The aim here is to find the biaxial strain in the (110) plane at which the mean nearest-neighbour distance of Sr2TiRuO6 (I4/m) reaches 2.083 Å, to within 0.002 Å. This was done with calculations using PBE in VASP 6.6.1. The calculations were limited to the settings -3, -2, -1 and 0 %. Any answer therefore refers to one of these values rather than to a point in between.

A first run was made at 0 %, and the result is 2.119 Å. It is known that stretching a crystal usually moves its atoms apart. As the result up to this point was too high, this pointed towards -2 %, which gave 2.097 Å. The last two runs, joined by a straight line, point to about -3.3 %. At -3 %, the closest setting to that, the value is 2.084 Å. The result is within the tolerance of the target, so the search finished after three runs.